## Biaxial strain in the (001) plane required for a target minimum optical phonon frequency of HfTiN2 (P4/mmm)

The biaxial strain in the (001) plane is sought at which HfTiN2 (P4/mmm) has a minimum optical phonon frequency of 200.8 cm⁻¹ within 1.0 cm⁻¹. Each run is a PBEsol calculation in Quantum ESPRESSO 7.5. Settings other than -1.5, 0, +1.5 and +3 % are not available.

Starting at +3 % gives 189.4 cm⁻¹. With the first run at an extreme setting giving too low a value, the search can continue on one side only. It continues with 0 %, which gives 207.6 cm⁻¹.

A straight line through the last two runs reaches the target at about +1.1 %. The nearest available setting, +1.5 %, gives 200.1 cm⁻¹. The target 200.8 cm⁻¹ is met within the tolerance, which ends the search after three runs.

The runs are given below in the sequence in which they were performed.

```
strain (%),min. optical phonon at Γ (cm⁻¹)
3,189.4
0,207.6
1.5,200.1
```